This memo tracks a search on CaS (rock salt). The pressure is varied until the density is 2.685 g/cm³ within 0.006 g/cm³. All runs use PBEsol in Quantum ESPRESSO 7.5. The run grid is fixed at 0, 1, 2 and 3 GPa. Points between these settings cannot be run.

We begin at 1 GPa and get 2.725 g/cm³. The last result was too high. The next step follows because pressure raises the density. It is 0 GPa, which gives 2.683 g/cm³. This falls within the tolerance, and the search is done.